At which share of Ge replaced by C does the lattice parameter c of Si7Ge3 (Imm2) reach 4.9294 Å, within 0.0300 Å? Answered by PBE calculations in GPAW. The settings are limited to 0, 33.3, 66.7 and 100 %.

First run at 0 %: 5.5556 Å. With the first run at an end of the range and its value too high, only one direction is left. Running 33.3 % gives 5.2895 Å. By a linear estimate the target lies at about 78 %. Next run at 66.7 %, the nearest setting: 5.1023 Å. A straight line through the last two runs reaches the target near 98 %. The nearest available setting is 100 %, which gives 4.9088 Å. This is within tolerance, and the search ends after four runs.